# Which of the crystals of three elements has the wanted minimum direct gap

Target: a minimum direct gap of 1.49 eV, within 0.07 eV. Candidates: 13 crystals of three elements. Each is calculated in turn with G0W0@PBE, using VASP 6.6.1. The crystal structures were relaxed beforehand with rev-vdW-DF2. The table lists the known mean atomic mass of each candidate.

| candidate | mean atomic mass (u) |
|---|---|
| ZnSnO2 (Cmc2_1) | 54 |
| Mo2Te3S (P3m1) | 101 |
| GeSnO2 (P4mm) | 56 |
| WMo3S8 (Pmm2) | 61 |
| In2SeS (P-6m2) | 85 |
| Sn4Se5S3 (Cm) | 80 |
| B6AsN5 (R32) | 17 |
| GeSnO2 (Cm) | 56 |
| Sn2SeS (P2_1/m) | 87 |
| Mo2SeS3 (P3m1) | 61 |
| GeSnS2 (Pmn2_1) | 64 |
| HgSnS2 (R3m) | 96 |
| Ge2Sb2Te5 (P-3m1) | 114 |

In earlier results for crystals of three elements, mean atomic masses and minimum direct gaps mostly move in opposite directions. A higher mean atomic mass thus suggests a smaller minimum direct gap.

The search starts with WMo3S8, which gives 1.87 eV.

Too high, so next a crystal with a higher mean atomic mass: Sn4Se5S3, at 80 u. It gives 1.23 eV.

Linear estimate from the last two results: mean atomic mass about 72 u. The nearest remaining candidate, GeSnS2 at 64 u, gives 1.49 eV.

This is the crystal sought, and the search stops here after three runs.